This section describes a search for the biaxial strain in the (001) plane that brings the band gap of ZrHfO4 (Cmmm) to 5.082 eV, within 0.007 eV. All runs use G0W0@PBE in ABINIT 10.8.3. Prior to these calculations, all structures were relaxed with PBE. Calculations are available only at the following settings: 0, +0.5, +1 and +1.5 %.

The search begins at 0 %, where the result is 5.140 eV. At the extreme setting used first, the computed value is too high. The remaining settings lie on a single side, and +1 % is taken next. It gives 5.068 eV. The target is enclosed by the runs at 0 % and +1 %. A calculation at +0.5 %, which lies between them, gives 5.102 eV. The target of 5.082 eV lies between the results for +0.5 % and +1 %, which are neighbouring settings, but neither result is within the tolerance. The closer of the two is +1 %, with 5.068 eV. Linear interpolation between the two results places the target at about +0.79 %.